The task is to find, among 10 crystals that contain caesium, one with a formation energy of -2.978 eV/atom (within 0.050 eV/atom). Candidates are calculated one by one using PBE+U in VASP.

For guidance, here is the known mean atomic mass of each candidate.

```
candidate	mean atomic mass (u)
Cs2Mn3GeF12 (R-3m)	40.6
Cs2NaCr3F12 (R-3m)	37.4
CsCrGeO4 (Pna2_1)	45.9
Cs4Cr2O5 (C2/c)	65.1
Cs3VF8 (P6_3mc)	50.1
Cs2Fe2O3 (I2_13)	60.8
Cs2KCoF5 (P4/mbm)	51.0
CsVSe2O6 (Cc)	43.8
Cs2RbVF7 (P4/mbm)	48.7
Cs2Mn2In2O7 (P-31m)	55.2
```

We can use a trend seen before in crystals that contain caesium: a higher mean atomic mass mostly comes with a higher formation energy. It points to the next candidate. First up is Cs2Mn2In2O7, with a formation energy of -1.787 eV/atom. The last result sits above the target. Next comes Cs2Mn3GeF12, with its lower mean atomic mass of 40.6 u, and it gives -2.989 eV/atom. This crystal meets the target, and we stop.